# Locating a prescribed electron affinity within films with (010) faces

Which of 12 films with (010) faces has an electron affinity of 3.0 eV, within 0.1 eV? The electron affinity is calculated with PBE in CP2K, one candidate at a time. The structures used here come from a prior relaxation with PBEsol. Earlier calculations give the band gap of each candidate:

```
candidate        crystal structure             film  band gap (eV)
SiGe(010)                       Cm  3.9 Å, H-capped           2.12
ZrGeO4(010)                   Cmmm           13.4 Å           1.12
NaBiS2(010)                   Fdd2            8.7 Å           0.89
AlIn2N3(010)                  Imm2            5.1 Å           0.27
AlInCu2O4(010)                C2/m            4.6 Å           0.36
KLaC2O6(010)                  C2/m            5.0 Å           4.00
Al2In3SbP4(010)                 Cm            8.2 Å           1.29
Li2HfO3(010)                  C2/c            8.9 Å           3.30
V2O5(010)                     Pmmn            5.8 Å           1.62
Ca2SnO4(010)                  Pbam           14.5 Å           2.75
CaH2(010)                     Pnma            7.1 Å           3.12
HfO2(010)                   P2_1/c           10.4 Å           1.89
```

The choice of the next candidate follows a trend from earlier results for films with (010) faces: where the band gap is larger, the electron affinity is mostly smaller. Run 1: Ca2SnO4(010), with an electron affinity of 2.3 eV. The result falls short of the target. Next comes SiGe(010), whose band gap is smaller at 2.12 eV. Result: 2.9 eV. The search ends with this crystal.